The aim is to find, among 12 crystals of space group I-4m2, one with a maximum zone-centre phonon frequency without LO shift of 343.5 cm⁻¹ ± 20.0 cm⁻¹. Candidates are calculated one by one with PBE in VASP 6.6.1. Earlier calculations give the bulk modulus for each candidate. These values are listed below.

\begin{tabular}{lr}
\hline
candidate & bulk modulus (GPa) \\
\hline
AlIn2As3 & 54.22 \\
AlIn2P3 & 66.92 \\
MgZn2SeS2 & 61.36 \\
AlIn2Sb3 & 39.39 \\
AlGa4Sb5 & 45.26 \\
Al3Sb2P & 57.91 \\
Hg5Se3S2 & 45.29 \\
GaIn2SbAs2 & 46.34 \\
ZrGeO4 & 165.75 \\
TiWO4 & 176.19 \\
In2BAs2P & 67.25 \\
AlGa2As2P & 67.72 \\
\hline
\end{tabular}

Earlier results for crystals of space group I-4m2 show that those with a higher bulk modulus mostly have a higher maximum zone-centre phonon frequency without LO shift. This guides the choice. First candidate: AlIn2P3. Result: 397.1 cm⁻¹. The result exceeds the target. We move to GaIn2SbAs2, with a lower bulk modulus of 46.34 GPa, and get 219.1 cm⁻¹. Drawing a straight line through the last two results gives a bulk modulus near 60.72 GPa. Next is MgZn2SeS2, with 61.36 GPa. It gives 350.6 cm⁻¹. This is the crystal sought. The search ends after three runs.